**Worked example: choosing among films that contain titanium by ionisation energy**

Using LDA calculations in VASP, one crystal at a time, we look among 14 films that contain titanium for an ionisation energy of 6.627 eV, within 0.100 eV.

The table below lists, for each candidate, the band gap obtained in earlier calculations.

```
candidate,crystal structure,film,band gap (eV)
MgTi2O5(001),Cmcm,9.9 Å,2.24
Ti3O5(001),Cmcm,4.9 Å,0.70
Sc2TiSiO7(010),Cm,8.6 Å,3.87
TiSiO4(010),Cmmm,15.6 Å,0.80
HfTiO4(100),P-42_1m,9.3 Å,2.99
Sr2TiSnO6(100),I4/m,8.3 Å,2.43
Ti2Ni2SiGe(100),Pmn2_1,3.6 Å,0.15
ZrTi3O8(010),Cmmm,9.8 Å,1.51
TiZnMoO6(010),Cm,7.3 Å,2.54
Cs2TiIBrCl4(100),I4mm,3.7 Å,1.57
Sr2HfTiO6(100),I4/m,8.3 Å,2.99
TiSnO4(100),I-4m2,3.8 Å,2.95
ZrTiO4(100),P2_1,4.8 Å,2.77
TiBrCl(101),P4/nmm,10.8 Å,0.26
```

Earlier results give a useful hint here. For films that contain titanium, a larger band gap mostly goes together with a higher ionisation energy, so we can use the band gap of each candidate to guide the choice.

1. The first candidate is Ti3O5(001), and its ionisation energy comes out as 5.013 eV.
2. We are below the target and therefore move to a larger band gap. For Sr2TiSnO6(100), at 2.43 eV, we find 6.533 eV.

So the answer is Sr2TiSnO6(100), with 6.533 eV, found after two runs.